The task is set for GeSn (Pmna). At which biaxial strain in the (001) plane does its mean nearest-neighbour distance come to 2.5681 Å, within 0.0006 Å? Calculations with PBEsol in VASP are used to answer this. Only the settings -0.5, 0, +0.5 and +1 % are available for runs.

The first run is made at 0 %. It gives 2.5641 Å. The present value is too low. The side to search is set by a known relation: stretching a crystal usually moves its atoms apart. Accordingly +1 % is used. It yields 2.5720 Å. By a linear estimate, about +0.51 % is needed. This is rounded to +0.5 %. There, 2.5680 Å is obtained. This is within the tolerance, and the search ends.

For reference, the runs are tabulated below in the sequence in which they were performed.

```json
[
  {"strain (%)": 0, "mean nearest-neighbour distance (Å)": 2.5641},
  {"strain (%)": 1, "mean nearest-neighbour distance (Å)": 2.5720},
  {"strain (%)": 0.5, "mean nearest-neighbour distance (Å)": 2.5680}
]
```